## A computational search of elemental crystals for a specified entropy at 298 K

Among 12 elemental crystals, the aim is an entropy at 298 K of 27.86 J/(K·mol of atoms) (tolerance 1.00 J/(K·mol of atoms)). Candidates are calculated one by one using LDA in VASP.

Below, each candidate is given with its mean nearest-neighbour distance from prior calculations.

| candidate | structure | mean nearest-neighbour distance (Å) |
|---|---|---|
| Y | fcc | 3.462 |
| Ag | fcc | 2.831 |
| Rh | fcc | 2.656 |
| W | bcc | 2.721 |
| Y | hcp | 3.424 |
| Ru | hcp | 2.617 |
| Cu | fcc | 2.493 |
| Mn | fcc | 2.426 |
| Pd | P6_3/mmc | 2.709 |
| Pb | hcp | 3.410 |
| Au | fcc | 2.867 |
| Pb | fcc | 3.456 |

Prior data on elemental crystals link a larger mean nearest-neighbour distance with a higher entropy at 298 K in most cases. This relation directs the search. Starting with Rh, we obtain an entropy at 298 K of 30.35 J/(K·mol of atoms). Too high: the next candidate needs a smaller mean nearest-neighbour distance. Ru, at 2.617 Å, yields 27.21 J/(K·mol of atoms). The search concludes with this crystal, which matches the target.